Finding the pressure that gives Ni3Ge (Cu3Au type) a target density

We search for the pressure that sets the density of Ni3Ge (Cu3Au type) to 9.91 g/cm³ within 0.02 g/cm³. Each run uses PBEsol in the unnamed code. Calculations are available only at 0, 4, 8 and 12 GPa.

The first run, at 0 GPa, gives 9.43 g/cm³.

The result to date is too low. The next step follows from the fact that pressure raises the density. Setting 8 GPa gives 9.75 g/cm³.

We draw a straight line through the last two results. It reaches the target at about 12.0 GPa. At 12 GPa, the nearest option, we obtain 9.90 g/cm³.

This agrees with the target within the tolerance, and the search ends.